### A screen of crystals of space group Pc for a chosen formation energy

Calculations with PBEsol in VASP, performed for one candidate at a time, were used to find which of 11 crystals of space group Pc has a formation energy of -0.26 eV/atom, within 0.04 eV/atom.

Values of the volume per atom from earlier calculations are available for all candidates and are collected in the table below.

```
candidate,volume per atom (Å³)
KH2Br2ClO,22.1
TaNbAsP,16.3
TaNbP2,15.5
TaNbN2,10.7
TaNbSb2,20.7
MgZnSi2N4,10.5
TaNbAs2,17.1
MgCdHg2Te4,34.2
Pd2TeSeS2,21.1
ZrHf2BCN,12.5
Zn2SiGeP4,19.2
```

In earlier results for crystals of space group Pc, those with a larger volume per atom were mostly found to have a higher formation energy, and the candidates were selected accordingly.

Starting with ZrHf2BCN, we obtain a formation energy of -1.21 eV/atom. Being too low, the value calls for a larger volume per atom. For Pd2TeSeS2, with 21.1 Å³, the result is -0.28 eV/atom. Accordingly, this is the crystal being sought, found after two runs.